Finding the biaxial strain in the (010) plane that gives NiCu4AgSn2 (Pm) a target volume per atom

For NiCu4AgSn2 (Pm), the biaxial strain in the (010) plane is varied until the volume per atom reaches 14.56 Å³ within 0.03 Å³. Each run is an r2SCAN calculation in VASP. No values are stored for settings other than -1, 0, +1 and +2 %.

First, at -1 %: 14.46 Å³. So far the result is too low, and stretching a crystal usually gives it more volume. This points to 0 % as the next setting. It gives 14.62 Å³. Although the target of 14.56 Å³ lies between the results for -1 % and 0 %, no available setting reaches it within the tolerance. These two settings are neighbours. The closest result belongs to 0 %, at 14.62 Å³, and interpolating linearly gives about -0.4 % for the target.